Our goal: tune the pressure until the band gap of NaAuRe2O8 (I-4) comes to 1.037 eV, to within 0.010 eV. Each run is a BLYP calculation done in VASP. The crystal structures were relaxed beforehand with PBEsol, and these calculations start from those structures. The list of possible settings is short: 0, 1.5, 3, 4.5 and 6 GPa. Nothing outside that list can be run.

A first run at 0 GPa gives 1.254 eV. Since the first run sat at one end of the range and its value was already too high, there is only one direction left to go. So we move to 3 GPa, which gives 1.119 eV. The linear estimate from the last two runs is about 4.8 GPa. We take 4.5 GPa, the nearest setting we have, which gives 1.065 eV. That step went the right way but not far enough, so we go on to 6 GPa. It gives 1.017 eV. The target lies between the results for 4.5 GPa and 6 GPa, which are neighbouring settings, but neither result is within the tolerance. The closest is 6 GPa, with 1.017 eV. A straight line between the two results reaches 1.037 eV at about 5.4 GPa.